### Finding the strain along [110] under uniaxial stress that gives TiFePd6 (P4/mmm) a chosen volume per atom

Using VASP with PBEsol, we search for the strain along [110] under uniaxial stress giving TiFePd6 (P4/mmm) a volume per atom of 14.302 Å³, within 0.010 Å³. Only the settings -1.2, 0, +1.2 and +2.4 % are available for runs.

At -1.2 %, the first result is 14.171 Å³. So far the result is too low. Given that stretching a crystal usually gives it more volume, +1.2 % is the natural next step, and it gives 14.306 Å³. Since this falls within the tolerance, no further run is needed. By interpolation, the setting for exactly 14.302 Å³ is about +1.13 %.